The strain along a shortest lattice vector under uniaxial stress that gives WS2 (single layer) a chosen mean nearest-neighbour distance

We seek the strain along a shortest lattice vector under uniaxial stress for which the mean nearest-neighbour distance of WS2 (single layer) equals 2.444 Å within 0.001 Å. The calculations are done with MACE-MPA-0 using MACE 0.3.16. Calculations could be carried out at 0, +1.5, +3 and +6 % and at no other settings.

A first calculation at 0 % returns 2.433 Å. The result so far is too low. It is known that stretching a crystal usually moves its atoms apart. The next run therefore uses +1.5 %. It gives 2.438 Å. A linear estimate from the last two points puts the target near +3.3 %. We run at +3 %, the closest setting available. The result is 2.444 Å. The result falls within the tolerance. In total, the search took three runs.